Finding the share of Sc replaced by Zr at which ScRuP (P-62m) reaches a target mean nearest-neighbour distance

The question here is at which share of Sc replaced by Zr the mean nearest-neighbour distance of ScRuP (P-62m) reaches 2.533 Å, within 0.001 Å. Calculations with PBE in Quantum ESPRESSO are used to answer it. Only the settings 0, 33.3, 66.7 and 100 % were available for the runs.

The first run, at 33.3 %, gives 2.536 Å. The value is too high. Which way to move is not yet known from one run, so 66.7 % is tried next and gives 2.544 Å. Going the other way, the next run is at 0 % and gives 2.533 Å. The tolerance is satisfied at this point, which concludes the search.